The question here is which biaxial strain in the (001) plane brings the strain normal to the plane of CrN (I4/mmm) to 0.287 %, with a tolerance of 0.030 %. The runs were done with PBEsol in VASP. The set of possible settings is limited to -1, -0.5, +0.5 and +1 %.

Our first run is at +0.5 %. It yields -0.140 %. The current result is too low. We know that a crystal that is stretched in a plane usually gets thinner across it, so we move to -1 %, and the value there is 0.286 %. This meets the target of 0.287 % within the tolerance, so no further runs are needed. In total the search took two runs.